Search for the thickness of a film with (110) faces at which LaOF (half-Heusler) reaches a set electron affinity

I want to find the thickness of a film with (110) faces at which LaOF (half-Heusler) has an electron affinity of 0.80 eV, within 0.01 eV. For this, I run HSE06@PBE calculations in GPAW 26.7.0. For the structures, I used those obtained earlier by relaxation with PBE. I can run the calculations only at the following settings: 4.1, 6.1, 8.2 and 10.2 Å.

I begin with a run at 6.1 Å and obtain 0.83 eV. Too high so far. Since a single point does not tell me the direction, I run at 10.2 Å as well and obtain 0.77 eV. Between 6.1 Å and 10.2 Å the target is crossed, so I choose 8.2 Å next. The result is 0.80 eV. That meets the target of 0.80 eV within the tolerance, and the search ends after three runs.